**Finding the shear strain between [0001] and [1-100] that gives GaAs (wurtzite) the wanted band gap**

Goal: find the shear strain between [0001] and [1-100] at which GaAs (wurtzite) has a band gap of 0.369 eV, give or take 0.005 eV. Method: PBEsol in GPAW. Calculations were possible at 0, +1.8, +3.6 and +5.4 %, and at no other settings.

Starting at +3.6 % gives 0.335 eV. Below target. To see which way to go, the next run is at +5.4 %, with 0.295 eV. The last two runs, joined by a straight line, hit the target at roughly +2.1 %. +1.8 % is the nearest setting I can use, and it gives 0.371 eV. That is within the tolerance, so the search stops here.

The table below lists every run so far, oldest first.

```
strain (%)  band gap (eV)
3.6                 0.335
5.4                 0.295
1.8                 0.371
```